We searched for the pressure at which CsBr (CsCl type) had a band gap of 4.87 eV, allowing a deviation of 0.03 eV. All runs used PBEsol+D3 in PySCF 2.15.1. Before these calculations, the crystal structures had been relaxed with PBEsol. We could only run calculations at 0, 2, 4 and 8 GPa, so we limited the search to these settings.

As a starting point we chose 0 GPa. The result was 4.48 eV.

We had started at one end of the range, and the result there was already too low. Because no setting lay further out on that side, the search could only continue in the other direction. The next run used 4 GPa and returned 5.16 eV.

A linear estimate from the last two runs put the target near 2.3 GPa. We used 2 GPa, the closest setting we could take, and obtained 4.86 eV.

The value lay within the tolerance, and the search was complete after three runs.